The task is to find the biaxial strain in the (001) plane at which RuO2 (rutile) has a density of states near the Fermi level of 0.64 states/eV per atom, allowing a deviation of 0.01 states/eV per atom. To do so, we perform calculations with PW91 in FLEUR MaX-R8.1. It should be mentioned that the crystal structures were taken from an earlier relaxation with PBEsol. The calculations can be carried out only at the following settings: 0, +1, +2 and +3 %.

Our starting point is +3 %, which gives 0.73 states/eV per atom. Since the first run sat at the edge of the available settings and its value was too high, the remaining settings all lie on one side. Of these, +2 % is tried next and gives 0.64 states/eV per atom. With this result the target is met within the tolerance. In total the search required two runs.